The following question is considered: which of 8 crystals of space group Cmm2 that contain carbon has a lattice parameter c of 5.7503 Å, within 0.0300 Å? The lattice parameter c is obtained with r2SCAN in GPAW, one candidate after another. Values of the mean atomic mass, known beforehand for every candidate, are collected in the following table.

| candidate | mean atomic mass (u) |
|---|---|
| Si3Ge2PbC2 | 57.6 |
| Ta3Ge2PbC2 | 114.9 |
| Hf3Ge2PbC2 | 114.0 |
| Zr3Ge2PbC2 | 81.3 |
| Mo3Ge2PbC2 | 83.0 |
| Zr3TaGe2C2 | 78.0 |
| Si2GeC | 35.2 |
| Si5Sn2C | 48.7 |

The selection makes use of the observation, from earlier results for crystals of space group Cmm2 that contain carbon, that a higher mean atomic mass is mostly accompanied by a larger lattice parameter c. A value of 4.9099 Å results for Si2GeC, the first candidate. The value is too low. The next candidate is therefore Mo3Ge2PbC2, whose mean atomic mass is higher, at 83.0 u, and for which 5.7406 Å is obtained. The result lies within the tolerance of the target, so this is the crystal that was looked for, and the search is concluded after two runs.